The pressure at which AlH3 (R-3c) reaches the wanted Poisson's ratio

To find the pressure that gives AlH3 (R-3c) a Poisson's ratio of 0.1368 (within 0.0050), I ran VASP 6.6.1 with PBEsol at several settings. We can only run it at 0, 1.5, 3, 4.5 and 6 GPa.

I began with a run at 3 GPa. It came out at 0.1179. The value was too low. With one point I didn't know the direction, so I tried 1.5 GPa. That gave 0.0942. A linear estimate from the last two runs puts the target near 4.2 GPa. I used 4.5 GPa, the closest setting available. The result was 0.1369. This lies within the tolerance of the target. The search took three runs.